Task: find the strain along [0001] under uniaxial stress that brings the maximum zone-centre phonon frequency without LO shift of ZnHgSe2 (P3m1) to 193.9 cm⁻¹. The result may deviate by 0.7 cm⁻¹. We compute with SevenNet-l3i5 in SevenNet 0.13.0. The available settings are -2, -1, 0, +1 and +2 %. No others can be used.

A run at 0 % comes first. It returns 186.4 cm⁻¹. Too low. A single run cannot show the direction. The next run is at +1 %. It yields 182.6 cm⁻¹. A straight line through the last two runs reaches the target at about -2.0 %. The nearest available setting is -2 %. It gives 193.6 cm⁻¹. The target of 193.9 cm⁻¹ is met within the tolerance. The search stops here.